Using SevenNet 0.13.0 with SevenNet-0, elastic constant C12 is calculated candidate by candidate to find which of 9 crystals of space group P-6m2 reaches 112.3 GPa within 6.0 GPa.

The table below lists the mean nearest-neighbour distance of each candidate, known from earlier calculations.

<table>
<tr><th>candidate</th><th>mean nearest-neighbour distance (Å)</th></tr>
<tr><td>Ta3V2N5</td><td>2.1691</td></tr>
<tr><td>YFeNi3Pt</td><td>2.5411</td></tr>
<tr><td>Lu2GaInO6</td><td>2.0715</td></tr>
<tr><td>HfTiN2</td><td>2.1932</td></tr>
<tr><td>Mn2BiSb</td><td>2.7871</td></tr>
<tr><td>MnZnCrAl9</td><td>2.5987</td></tr>
<tr><td>ZrNb3N4</td><td>2.2307</td></tr>
<tr><td>Al2GaInO6</td><td>1.9907</td></tr>
<tr><td>HfNbMoC</td><td>2.3836</td></tr>
</table>

Earlier results for crystals of space group P-6m2 indicate that those with a larger mean nearest-neighbour distance mostly have a lower elastic constant C12, which is used to guide the search. The calculation for Lu2GaInO6 comes first and returns 128.9 GPa. Next is Ta3V2N5, whose mean nearest-neighbour distance of 2.1691 Å is larger. Its result is 207.9 GPa. The result for Ta3V2N5 moved away from the target, against the rule of thumb, so mean nearest-neighbour distance is not the only factor. The search continues. A larger mean nearest-neighbour distance is needed, and YFeNi3Pt (2.5411 Å) is calculated next, returning 111.1 GPa. This crystal is the one sought, and the search ends after three runs.